At which pressure does the c-axis product of resistivity and mean free path of ZrTe2 (CdI2 type) reach 63.43 ×10⁻¹⁶ Ω m², within 0.70 ×10⁻¹⁶ Ω m²? Calculations with PBE+D3(BJ) in VASP are used to answer this question. Calculations are available only at the following settings: 0, 2, 4 and 6 GPa.

An initial run is made at 4 GPa, and it gives 51.10 ×10⁻¹⁶ Ω m². The value falls short of the target. Since one point alone gives no direction, a further run follows at 6 GPa, yielding 49.35 ×10⁻¹⁶ Ω m². That moved away from the target. The search therefore turns to the opposite side, at 2 GPa, which yields 54.43 ×10⁻¹⁶ Ω m². The step helped but fell short, so the setting is pushed on to 0 GPa, giving 63.07 ×10⁻¹⁶ Ω m². With this result inside the tolerance, the search is complete after four runs.